## Finding a target Debye temperature among crystals that contain selenium

The task was to find a crystal with a Debye temperature of 208.52 K, within 2.00 K, among 9 crystals that contain selenium. Calculations used N12 in VASP 6.6.1, one crystal after another. For each candidate, the mean atomic mass was known in advance. The table gives it.

| candidate | mean atomic mass (u) |
|---|---|
| LiGaSe2 (I-42d) | 58.7 |
| CaMgInAgSe4 (I-4) | 75.4 |
| Mg2InAgSe4 (I-42m) | 73.4 |
| AlCd2AgSe4 (I-42m) | 84.4 |
| LiGa2AgSe4 (I-4) | 71.3 |
| AlCd2AuSe4 (I-42m) | 95.6 |
| LiAlCd2Se4 (I-42m) | 71.8 |
| Ca2InAgSe4 (I-42m) | 77.3 |
| InCuSe2 (P3m1) | 84.1 |

We relied on a trend seen in crystals that contain selenium. Where the mean atomic mass was higher, the Debye temperature was mostly lower. The next candidate was picked on that basis.

A first calculation on LiGa2AgSe4 gave a Debye temperature of 227.07 K.

The result was above the target. We chose Ca2InAgSe4, whose mean atomic mass was higher at 77.3 u. It gave 118.73 K.

Fitting a straight line to the last two results gave a mean atomic mass of about 72.3 u. The next run was on LiAlCd2Se4, with 71.8 u. The value was 219.56 K.

A linear estimate placed the target at a mean atomic mass of about 72.4 u. Among the remaining crystals, Mg2InAgSe4 was closest at 73.4 u. It came out at 206.85 K.

That result lay within the tolerance. This was the crystal looked for, found after four runs.